The pressure that brings the lattice parameter a of Ti8C5 (R-3m) to 5.9887 Å ± 0.0070 Å is sought, using PBE in VASP. The answer must come from runs at 0, 4, 8, 12 and 16 GPa, since these are the only settings that can be computed.

Starting at 0 GPa gives 6.1341 Å. Pressure usually shortens the lattice parameters. As the value is too high, 4 GPa is the next setting to try. It gives 6.0920 Å. A straight line through the last two runs reaches the target near 13.8 GPa. The nearest available setting, 12 GPa, gives 6.0178 Å. A linear estimate from the last two runs puts the target at about 15.1 GPa. The run at 16 GPa, the closest setting, gives 5.9850 Å. That meets the target within the tolerance. The search stops here after four runs.